The task is to find, among 11 crystals that contain aluminium, a crystal whose formation energy is −2.689 eV/atom within 0.100 eV/atom. Each candidate is calculated in turn with PBEsol, using VASP 6.6.1.

From earlier calculations, the candidates have the following volumes per atom:

```json
[
  {"candidate": "LaSc3Al4O12", "structure": "Im-3m", "volume per atom (Å³)": 9.7},
  {"candidate": "Y3Al4Ni", "structure": "Im-3m", "volume per atom (Å³)": 20.5},
  {"candidate": "YSc2Al2N5", "structure": "R-3m", "volume per atom (Å³)": 10.6},
  {"candidate": "Al2In5N7", "structure": "C2", "volume per atom (Å³)": 13.9},
  {"candidate": "Li3TiAl2O6", "structure": "C2/m", "volume per atom (Å³)": 8.5},
  {"candidate": "Al12BiSb2As3P6", "structure": "P1", "volume per atom (Å³)": 23.2},
  {"candidate": "Y3AlSi6N8O6", "structure": "Cm", "volume per atom (Å³)": 11.4},
  {"candidate": "Al6As4PN", "structure": "Pm", "volume per atom (Å³)": 19.9},
  {"candidate": "Al4GaIn3O12", "structure": "R3", "volume per atom (Å³)": 10.0},
  {"candidate": "Ti6AlInC2", "structure": "Pmma", "volume per atom (Å³)": 14.5},
  {"candidate": "GaAlP2", "structure": "P3m1", "volume per atom (Å³)": 20.3}
]
```

Earlier results for crystals that contain aluminium show that those with a larger volume per atom mostly have a higher formation energy. This guides the choice of the next candidate. The first candidate is Al2In5N7, with a formation energy of −0.417 eV/atom. Above the target: the next choice is Li3TiAl2O6, with a smaller volume per atom of 8.5 Å³, giving −2.724 eV/atom. That meets the tolerance. The search ends here after two runs.